This section determines which pressure brings the mean nearest-neighbour distance of SiO2 (P3_221) to 1.5834 Å within 0.0008 Å, using rigid-ion Morse in LAMMPS 22 Jul 2025. Calculations are available only at 0, 1.5, 3 and 6 GPa.

The initial run is made at 0 GPa and gives 1.5933 Å.

It is known that pressure usually brings the atoms closer together. Given a result that is too high, the search continued with 1.5 GPa, which gave 1.5881 Å.

A straight line through the last two runs reaches the target at about 2.9 GPa. The nearest available setting is 3 GPa, which gives 1.5838 Å.

This satisfies the tolerance around the target 1.5834 Å, and the search concludes after three runs.

Every run mentioned above appears in the following table, ordered as the runs were carried out.

| pressure (GPa) | mean nearest-neighbour distance (Å) |
|---|---|
| 0 | 1.5933 |
| 1.5 | 1.5881 |
| 3 | 1.5838 |